Goal: a maximum zone-centre phonon frequency without LO shift of 163.08 cm⁻¹ for GeSb2Te4 (R3m), within 0.90 cm⁻¹, set by biaxial strain in the (0001) plane. All runs are rVV10 calculations in the unnamed code. Calculations can be set up at -2, -1, 0, +1 and +2 % and at no other settings.

The first run, at +1 %, gives 166.84 cm⁻¹. The result exceeds the target. A second run at -1 %, to find the direction, gives 175.50 cm⁻¹. A straight line through the last two runs reaches the target near +1.9 %. The nearest available setting, +2 %, gives 162.52 cm⁻¹. With this result inside the tolerance, the search ends. It took three runs.